### Finding the biaxial strain in the (110) plane at which CsRbH2 (P4/mmm) has the desired electronic permittivity

The question is at which biaxial strain in the (110) plane the electronic permittivity of CsRbH2 (P4/mmm) reaches 3.752, within 0.007. I answered it with PBEsol calculations in VASP 6.6.1. Calculations can only be done at -2.4, -1.2, 0, +1.2 and +2.4 %.

I started at +1.2 %, which gives 3.683. Too low, and one result says nothing about the direction. The next run, at 0 %, gives 3.716. The straight line through the two most recent points crosses the target at about -1.3 %. Running at -1.2 %, the nearest option, gives 3.752. That is within the tolerance, so the search stops here.

All runs mentioned so far are collected below in the order they were run.

| strain (%) | electronic relative permittivity |
|---|---|
| 1.2 | 3.683 |
| 0 | 3.716 |
| -1.2 | 3.752 |